The task is to find, among 10 crystals of space group Pm that contain sulfur, a crystal with a volume per atom of 25.84 Å³, give or take 0.60 Å³. Calculations with PET-OMat-S, carried out in UPET 0.3.1, are made for one candidate after another. For each candidate, the mean atomic mass is known in advance, as shown in the following table.

```
candidate	mean atomic mass (u)
ScNi6TeC2S	52.80
Cu2SeC2SN2	36.27
ZnCu3Se3S	65.62
Zn3CdSO3	48.58
MgZn3SeS3	49.45
Cd5TeSe3S	95.86
Zn4Te2SeS	78.47
Zn2SeS	60.45
Nb2Mo2Se3S3	71.08
Cd4TeSeS2	90.04
```

For crystals of space group Pm that contain sulfur, earlier results suggest that the mean atomic mass and the volume per atom tend to rise together: a higher mean atomic mass mostly comes with a larger volume per atom. This guides the choice of candidates.

We start with ScNi6TeC2S, for which the calculation gives 14.00 Å³. Since the value lies below the target, we turn to a crystal with a higher mean atomic mass, namely Cd5TeSe3S with 95.86 u, and obtain 30.33 Å³. From the last two points, a straight line reaches the target at a mean atomic mass of about 84.02 u. We therefore calculate Zn4Te2SeS, whose mean atomic mass of 78.47 u is closest, and obtain 25.55 Å³. Because this result meets the target of 25.84 Å³ within the tolerance, this crystal is the one the search was after.